Which of 13 films with (11-20) faces has a surface energy of 2.8 J/m², within 0.1 J/m²? The surface energy is calculated with MACE-MPA-0 in MACE, one candidate at a time.

Earlier calculations give the mean nearest-neighbour distance of each candidate, listed below.

<table>
<tr><th>candidate</th><th>crystal structure</th><th>film</th><th>mean nearest-neighbour distance (Å)</th></tr>
<tr><td>Zn2Cd2HgS5(11-20)</td><td>R3m</td><td>4.1 Å</td><td>2.390</td></tr>
<tr><td>TaNbCN(11-20)</td><td>P3m1</td><td>7.4 Å</td><td>2.143</td></tr>
<tr><td>AlGaCu2O4(11-20)</td><td>P-3m1</td><td>7.4 Å</td><td>1.861</td></tr>
<tr><td>MgCd2Te3(11-20)</td><td>P3m1</td><td>7.0 Å</td><td>2.796</td></tr>
<tr><td>Cd2SnPb2S5(11-20)</td><td>R3m</td><td>6.0 Å</td><td>2.630</td></tr>
<tr><td>VReB4(11-20)</td><td>P-6m2</td><td>8.6 Å</td><td>1.868</td></tr>
<tr><td>Ga2AsP(11-20)</td><td>R3m</td><td>5.9 Å</td><td>2.369</td></tr>
<tr><td>ZrTaCN(11-20)</td><td>P3m1</td><td>7.9 Å</td><td>2.161</td></tr>
<tr><td>AlInAs2(11-20)</td><td>R3m</td><td>6.3 Å</td><td>2.500</td></tr>
<tr><td>NbCrC2(11-20)</td><td>P-6m2</td><td>5.8 Å</td><td>1.988</td></tr>
<tr><td>ZnCdSe2(11-20)</td><td>P3m1</td><td>6.3 Å</td><td>2.488</td></tr>
<tr><td>Zn3CdO4(11-20)</td><td>P3m1</td><td>6.7 Å</td><td>1.967</td></tr>
<tr><td>KMgAs(11-20)</td><td>P6_3mc</td><td>8.9 Å</td><td>2.859</td></tr>
</table>

The search draws on a trend seen earlier for films with (11-20) faces: a larger mean nearest-neighbour distance mostly comes with a lower surface energy. We start with Cd2SnPb2S5(11-20): 0.3 J/m². To bring the value up, VReB4(11-20) is chosen for its smaller mean nearest-neighbour distance of 1.868 Å. It yields 2.8 J/m². This crystal fits the requirement within the tolerance, which completes the search after two runs.